### A prescribed lattice parameter c for TaSbO5 (I4mm) and the pressure required to reach it

For TaSbO5 (I4mm), the pressure is sought at which the lattice parameter c amounts to 8.9003 Å, with a tolerance of 0.0400 Å. Calculations with PBEsol in VASP serve to find it. The settings open to calculation are restricted to 0, 3, 6 and 12 GPa.

At 0 GPa, the first run yields 9.2603 Å.
Because the current result is too high and pressure usually shortens the lattice parameters, the search proceeds to 6 GPa. The value found there is 8.9166 Å.
Since this falls within the tolerance, the search is complete, two runs having been made.